I searched 12 crystals that contain lanthanum for a bulk modulus of 174 GPa, allowing 3 GPa. The calculations were made with HSE06 in the unnamed code, one candidate after another.

From earlier calculations, the formation energy of every candidate is already known. The values are as follows.

| candidate | structure | formation energy (eV/atom) |
|---|---|---|
| LaWO4 | Cmmm | -2.48 |
| La2CdCu | P4/mmm | -0.25 |
| LaZnSi | P6_3/mmc | -0.72 |
| La3ScO | Pm-3m | -1.15 |
| La2Se3 | P-3m1 | -2.21 |
| La2CuAu | P4/mmm | -0.48 |
| La2CuAg | P4/mmm | -0.21 |
| La3GaO | Pm-3m | -1.46 |
| LaAlGa | P-6m2 | -0.71 |
| La3MgO | Pm-3m | -1.24 |
| La3InO | Pm-3m | -1.52 |
| LaGa2Ag3O6 | C2/m | -1.52 |

Among crystals that contain lanthanum, a higher formation energy has mostly gone together with a lower bulk modulus in earlier results, and this guided the search. The first candidate was La3InO, for which the bulk modulus came out as 71 GPa. Since this falls short of the target, I turned to a crystal with a lower formation energy, namely LaWO4 (-2.48 eV/atom), and obtained 176 GPa. The target is met by LaWO4, at 176 GPa, after two runs in all.